### Which of the crystals of space group Cmm2 reaches the wanted effective hole mass?

Which of 11 crystals of space group Cmm2 has an effective hole mass of 2.1 mₑ, within 0.1 mₑ? We calculate the effective hole mass one candidate at a time with PBE in GPAW 26.7.0. The candidates and their band gaps, known from earlier calculations, appear in the table.

| candidate | band gap (eV) |
|---|---|
| Hf2SiSnO8 | 2.77 |
| ZrHf2TiO8 | 2.52 |
| Si2GeSnO8 | 2.11 |
| MgCd3Se2S2 | 1.18 |
| TaCuAg2Te2S2 | 1.42 |
| ZrHfSn2O8 | 2.52 |
| TaAg3Te2S2 | 1.36 |
| MgZn2CdSe2S2 | 1.44 |
| BaZrAg2Te4 | 1.29 |
| Al2Ga2SbAs3 | 0.39 |
| Zn3CdSe2S2 | 1.18 |

The search relies on earlier results for crystals of space group Cmm2, in which a larger band gap mostly comes with a larger effective hole mass. For TaCuAg2Te2S2, the first candidate, we get 0.6 mₑ. The result is too low, so we move to a crystal with a larger band gap: ZrHf2TiO8, with 2.52 eV. It gives 2.2 mₑ. This crystal meets the criterion, and the search closes.